Calculations with VASP at the PBEsol level are used to find the biaxial strain in the (001) plane at which AlGa2As3 (Imm2) has an in-plane stress of 1.0 GPa ± 0.2 GPa. The permitted settings are -2, -1, +1 and +2 %. No other values can be requested.

Run 1: +2 %, result 2.1 GPa. The current value is too high. Since more stretching needs more tensile stress, the next setting is -1 %, which gives -1.2 GPa. A straight line through the last two runs reaches the target at about +1.0 %. The nearest available setting is +1 %, which gives 1.1 GPa. With 1.1 GPa at +1 %, the target of 1.0 GPa is met after three runs.

The runs described above are listed below in the order in which they were made.

```
strain (%)  in-plane stress (GPa)
2                             2.1
-1                           -1.2
1                             1.1
```